# Worked example: finding the share of La replaced by Sc at which LaAlO3 (cubic perovskite) reaches a chosen density

Let us find the share of La replaced by Sc at which LaAlO3 (cubic perovskite) reaches a density of 5.977 g/cm³, to within 0.100 g/cm³. We try settings one at a time, calculating each with VASP 6.6.1 at the r2SCAN level. For this exercise, a calculation can be done at 0, 25, 50, 75 and 100 %, but not in between or beyond these values.

The first run, at 50 %, gives 5.474 g/cm³. The value is below the target, but a single run does not show the direction. A second run at 25 % gives 6.031 g/cm³. This meets the target of 5.977 g/cm³ within the tolerance, which took two runs in all. If we interpolate between the runs, the value 5.977 g/cm³ itself lies at about 27.4 %.